Using VASP with r2SCAN0, I went through 13 crystals that contain gold one at a time to find one with a band gap of 1.82 eV, within 0.07 eV. All structures come from an earlier relaxation with PBEsol.

The candidates, with their mean atomic mass, which is known already:

```
candidate       structure  mean atomic mass (u)
AuHgTeI              Pmma                163.01
AgAu3Hg4Te4I4          Pm                157.45
K6CuAuO2            P-6m2                 52.71
Ga2AgAuS4          P222_1                 71.57
Ag3AuHg4Te4I4          Pm                146.31
Al2AgAuS4          P222_1                 60.88
LiTa2AuO6              R3                 66.18
Rb2Ti2Au2PN3         Fmm2                 73.36
Cs6CuAuO2           P-6m2                109.00
KAuO2                Cmcm                 67.02
Rb6CuAuO2           P-6m2                 80.53
AlAuTeS        I2_12_12_1                 95.90
AgAuHg2Te2I2       Pmc2_1                151.88
```

The choice leans on earlier results for crystals that contain gold, where a higher mean atomic mass has mostly meant a smaller band gap.

1. Candidate 1 is Ag3AuHg4Te4I4, with a band gap of 2.55 eV.
2. That's too high, so next is a crystal with a higher mean atomic mass: AgAu3Hg4Te4I4, at 157.45 u. It gives 2.01 eV.
3. The last two results, joined by a straight line, point to a mean atomic mass of about 161.37 u. Among the candidates left, AuHgTeI is nearest, with 163.01 u, and gives 1.84 eV.

This result fits, so this crystal is the answer and the search ends.